This section looks at the band gap of HfTiO4 (I-4m2). We look for the strain along [001] under uniaxial stress where it equals 2.372 eV, within 0.006 eV. All runs use PBEsol in VASP 6.6.1. Only the following settings are possible for the runs: 0, +1, +2 and +3 %.

We begin with a run at 0 %. It gives 2.252 eV.
The search started at one end of the range, and the result was too low. That leaves only the settings on one side. I chose +2 % for the next run. The result was 2.334 eV.
We draw a straight line through the last two results. It meets the target at about +2.9 %. So we run at +3 %, the closest available setting, and get 2.375 eV.
So the target of 2.372 eV is met within the tolerance. It took three runs.

Every run from the steps above appears in the table below, with the first run at the top.

```
strain (%)  band gap (eV)
0                   2.252
2                   2.334
3                   2.375
```